## Screening crystals of space group Fm-3m for a target shear modulus

The question is which of 12 crystals of space group Fm-3m has a shear modulus of 33 GPa, within 3 GPa. The shear modulus is calculated one candidate at a time with PET-OMat-S in UPET 0.3.1. The table below gives the mean nearest-neighbour distance of each candidate, taken from earlier calculations.

| candidate | mean nearest-neighbour distance (Å) |
|---|---|
| Sr2TaGaO6 | 2.16 |
| Sr2FeSeO6 | 2.05 |
| Ba2MnWO6 | 2.18 |
| KBaTi2O6 | 2.17 |
| Ti6AlTlN2 | 2.26 |
| La2MnCoO6 | 2.08 |
| GaRu3 | 2.64 |
| Sr2GaSbO6 | 2.16 |
| Na6MnCl8 | 2.71 |
| Cs2NaCoF6 | 2.21 |
| MnFeNi6 | 2.51 |
| InCu6Sn | 2.73 |

Within crystals of space group Fm-3m, the mean nearest-neighbour distances and shear moduli from earlier results mostly move in opposite directions. A larger mean nearest-neighbour distance thus points to a lower shear modulus. This guides which candidate is tried next.

1. We start with La2MnCoO6. The calculation gives 60 GPa.
2. The value is above the target. The next candidate needs a larger mean nearest-neighbour distance. Ti6AlTlN2 has 2.26 Å and gives 43 GPa.
3. The result exceeds the target. So we choose MnFeNi6, whose mean nearest-neighbour distance is larger at 2.51 Å. Its result is 93 GPa.
4. Contrary to expectation, MnFeNi6 moved the result away from the target. The mean nearest-neighbour distance is only a rough guide. Since the result is too high, we choose InCu6Sn, whose mean nearest-neighbour distance of 2.73 Å is larger. The calculation gives 31 GPa.

This crystal fulfils the target of 33 GPa. The search is complete.